## Biaxial strain in the (010) plane required for a specified mean nearest-neighbour distance in Sb4Te3Se2S (Cm)

This memo records a search for the biaxial strain in the (010) plane at which Sb4Te3Se2S (Cm) has a mean nearest-neighbour distance of 2.744 Å, within 0.001 Å, using PBEsol in VASP. Only the settings 0, +1.5, +3 and +4.5 % can be run.

Starting at +3 %, the calculation gives 2.738 Å. This is below the target. One run does not show which direction to go, so a second run is made at 0 %. It gives 2.751 Å.

By a linear estimate, the target lies at about +1.6 %. Running at the nearest available setting, +1.5 %, gives 2.744 Å. This is within tolerance of the target, and the search ends.